Goal: find among 10 crystals of space group P-3m1 one with a volume per atom of 30.4 Å³ within 1.0 Å³. Candidates are calculated one after another using PBE in VASP. Each candidate's mean atomic mass is known in advance:

\begin{tabular}{lr}
\hline
candidate & mean atomic mass (u) \\
\hline
Cs3O2 & 86.1 \\
SbH & 61.4 \\
YMg2O2 & 33.9 \\
Mg3Te2O & 57.4 \\
Cs2ZnAs2 & 96.2 \\
Be2SeO2 & 25.8 \\
ZrTi2B3 & 36.6 \\
Co3Si2 & 46.6 \\
Ni3H2 & 35.6 \\
VAl2N3 & 24.5 \\
\hline
\end{tabular}

The search relies on earlier results for crystals of space group P-3m1. In these, the volume per atom is mostly larger where the mean atomic mass is higher.

The search starts with Be2SeO2, which gives 14.6 Å³.

Too low. So the next pick has a higher mean atomic mass. Mg3Te2O, with 57.4 u, gives 25.4 Å³.

The value is too low, so the search moves to a higher mean atomic mass. Cs3O2 has 86.1 u, and its result is 33.2 Å³.

The value is too high, so the search moves to a lower mean atomic mass. SbH has 61.4 u, and its result is 31.0 Å³.

This is the crystal that was looked for. The search ends here.